**Finding the share of Si replaced by Al that gives Si (diamond) a wanted lattice parameter a**

At what share of Si replaced by Al does Si (diamond) have a lattice parameter a of 5.500 Å, to within 0.002 Å? I find out with calculations in VASP 6.6.1, using PBE. For this question I am restricted to runs at 0, 1.85, 3.12 and 6.25 %.

The run at 1.85 % comes first and gives 5.478 Å.
Too low. To find the direction I need a second point, and at 0 % I obtain 5.468 Å.
From the last two runs, a straight line points to about 5.9 %. At 6.25 %, the nearest available setting, the result is 5.499 Å.
The result falls inside the tolerance, and I stop the search at this point.

For reference, here are all the runs described so far, in the order they were made.

```json
[
  {"share replaced (%)": 1.85, "a (Å)": 5.478},
  {"share replaced (%)": 0, "a (Å)": 5.468},
  {"share replaced (%)": 6.25, "a (Å)": 5.499}
]
```